Finding the biaxial strain in the (001) plane at which HfSeS (Pm) reaches a set mean nearest-neighbour distance

At which biaxial strain in the (001) plane does the mean nearest-neighbour distance of HfSeS (Pm) reach 2.5685 Å, within 0.0006 Å? We answer this with PBE+D3(BJ) calculations in VASP 6.6.1. The settings available for the runs are -1.5, -1, -0.5 and 0 %, and no others.

We start at 0 % and get 2.5764 Å.

The value so far is too high. Since stretching a crystal usually moves its atoms apart, we move to −1 %, which gives 2.5686 Å. This meets the target of 2.5685 Å within the tolerance. The search is complete.